This section searches for the biaxial strain in the (001) plane that brings the strain normal to the plane of MgZnO2 (P4/mmm) to 2.483 %, to within 0.200 %, using rigid-ion Morse calculations in LAMMPS. Runs are possible at -3, -1.5, +1.5 and +3 %, and not at any setting in between.

At -1.5 %, the first run yields 1.190 %. It is known that a crystal that is stretched in a plane usually gets thinner across it. As the value obtained so far is too low, the search moves to -3 %, and the result there is 2.540 %. This is close enough to the target to fall within the tolerance, and the search finishes with two runs.